Selecting from crystals of space group Cmmm by transverse speed of sound

Find which of 13 crystals of space group Cmmm has a transverse speed of sound within 0.07 km/s of 4.16 km/s. Each candidate is calculated in turn, using PET-OMat-S in UPET.

The candidates are listed below with their mean atomic mass, which is known beforehand.

| candidate | mean atomic mass (u) |
|---|---|
| Al6Co2Cu3Rh | 47.78 |
| AlMo2B2 | 48.10 |
| HfTiCo4Si4 | 57.44 |
| MnNi2Pd2Pt3 | 121.30 |
| TaNb3O8 | 48.97 |
| Ni3Ag2Ru5 | 89.72 |
| TaAl6W | 65.84 |
| AlInFe4B4 | 40.84 |
| TiSnO4 | 38.43 |
| Fe4Co3Pt | 74.41 |
| FeCoPt2 | 126.23 |
| TaNbAl10Pt4 | 82.75 |
| CaZn3Pd2 | 74.84 |

Earlier results suggest that, for crystals of space group Cmmm, a higher mean atomic mass usually comes with a lower transverse speed of sound, so we choose accordingly.

1. We begin with FeCoPt2, which gives 2.46 km/s.
2. Below target, so the next candidate has a lower mean atomic mass. This is TaAl6W, at 65.84 u, giving 3.42 km/s.
3. The value is too low. Moving to a lower mean atomic mass, TiSnO4 (38.43 u) gives 4.11 km/s.

Result: TiSnO4 gives 4.11 km/s, which meets the target. Three runs were needed in all.